The question is at which biaxial strain in the (001) plane the in-plane stress of LiZnP (half-Heusler) reaches −3.308 GPa, within 0.300 GPa. Calculations with PET-OMAD-S in UPET 0.3.1 answer it. The available runs are limited to -2, -1, +1 and +2 %.

At +1 %, the first run gives 1.377 GPa.

The next run uses −2 % and gives −3.154 GPa. This choice follows from the last result, which was too high, and from the fact that more stretching needs more tensile stress. This result, −3.154 GPa at −2 %, meets the target of −3.308 GPa. The search needed two runs.